Here we search 14 crystals that contain aluminium for one with a minimum direct gap of 4.162 eV, with a tolerance of 0.100 eV. Each step is an LDA (VWN) calculation in FLEUR MaX-R8.1 for a single candidate. Before these calculations, the crystal structures had been relaxed with a different method, r2SCAN. We already have the mean atomic mass for all the candidates, as listed here.

| candidate | structure | mean atomic mass (u) |
|---|---|---|
| BaTiAl2O6 | P4/mmm | 34 |
| InAlN2 | P3m1 | 42 |
| Al2TeSe4 | I4/m | 71 |
| AlInO3 | R-3 | 38 |
| Mg2AlCuTe4 | I-42m | 81 |
| Al5InN6 | P3m1 | 28 |
| Al5GaN6 | P4/mmm | 24 |
| BaHfAl2O6 | P4/mmm | 47 |
| Al3InO6 | R-3 | 29 |
| Al2O3 | R3m | 20 |
| GaAlN2 | P3m1 | 31 |
| AlN | P6_3/mmc | 20 |
| AlCuS2 | P6_3/mmc | 39 |
| Al4As3P | Pmm2 | 45 |

For crystals that contain aluminium, earlier results suggest that a higher mean atomic mass usually goes with a smaller minimum direct gap. This helps us decide which candidate to try.

First up is BaHfAl2O6, for which we obtain 2.482 eV. Since the value falls short, we look for a lower mean atomic mass. Al2O3 has 20 u, and its result is 4.214 eV. This is within the tolerance of the target, so this crystal is the one we were looking for.